Target: a longitudinal speed of sound of 5.21 km/s ± 0.06 km/s. Candidates: 12 crystals that contain tantalum. Method: PET-OMat-S, UPET 0.3.1, one candidate per run. Already available for all candidates is the mean atomic mass, tabulated below.

```
candidate   structure  mean atomic mass (u)
Ta3NiC4          Immm                  81.2
Hf2TaC3          Immm                  95.7
Ta2Nb3           R-3m                 128.1
Ta2NbAsO10         Cm                  49.3
TaVGe2           R-3m                  94.3
TaFeRu2       Heusler                 109.7
Ba2TaMnO6      P4/mmm                  60.7
TaIr           P4/mmm                 186.6
Ta2W3Mo          Cmm2                 168.2
Ta7NbC2N2          Pm                 117.6
TaNbW2           P4mm                 160.4
Ta3IrO8          P2/m                  71.9
```

For crystals that contain tantalum, previous results show that the longitudinal speed of sound is mostly lower where the mean atomic mass is higher. The next candidate is chosen with this in mind.

The first candidate is Ta3NiC4, and its longitudinal speed of sound comes out at 6.13 km/s. The result exceeds the target. The next candidate therefore has a higher mean atomic mass: Ta2Nb3 (128.1 u), which gives 4.16 km/s. The last two results, taken on a straight line, point to a mean atomic mass of about 103.1 u. The next candidate is therefore TaFeRu2 (109.7 u), giving 5.27 km/s. The crystal sought has thus been found, and the search is complete.